It is asked at which pressure the volume per atom of ZrTi3O8 (C2/m) reaches 10.59 Å³, within 0.03 Å³. The question is answered by calculations with LDA in VASP. The settings open to calculation are restricted to 0, 3, 6 and 12 GPa.

At 0 GPa, the first run yields 10.68 Å³. The value obtained so far is too high. Since pressure lowers the volume per atom, the next run is made at 3 GPa, which gives 10.54 Å³. No setting meets the tolerance. The settings 0 GPa and 3 GPa are neighbours, and their results enclose the target of 10.59 Å³ without either coming close enough. Of the two, 3 GPa comes closest, giving 10.54 Å³. Interpolating linearly between them, the target would be reached at about 1.9 GPa.